This brief records a search among 9 crystals of four elements for a minimum direct gap of 1.44 eV (tolerance 0.09 eV). Each candidate is calculated in turn with SIESTA at the LDA level. The geometries were not optimised in these runs but taken from relaxations performed with HSE06.

Each candidate is listed below together with its known mean atomic mass.

\begin{tabular}{lr}
\hline
candidate & mean atomic mass (u) \\
\hline
Sc3In3WO12 (R3) & 45.0 \\
MgSnPbSe3 (P3m1) & 97.9 \\
CdCu2SiTe4 (I-42m) & 97.2 \\
ZnAl4As4Se (R3m) & 55.2 \\
Ba2ZrSnO6 (P4/mmm) & 58.1 \\
Cu2HgGeS4 (I-42m) & 66.1 \\
GaCd2CuS4 (I-42m) & 60.8 \\
Ca8Bi3AsO2 (Amm2) & 75.3 \\
ZnInAsTe (R3m) & 95.7 \\
\hline
\end{tabular}

For crystals of four elements, previous results indicate that the minimum direct gap is mostly smaller where the mean atomic mass is higher. The choice of candidates is guided accordingly.

The first candidate is GaCd2CuS4, with a minimum direct gap of 0.69 eV.

Being too low, the last result points to a lower mean atomic mass. Sc3In3WO12, with 45.0 u, is calculated next and gives 3.07 eV.

Drawing a straight line through the last two points gives a mean atomic mass of approximately 55.8 u. Among the candidates not yet calculated, ZnAl4As4Se (55.2 u) is nearest, and it gives 1.49 eV.

This is the crystal that was sought, and the search ends here.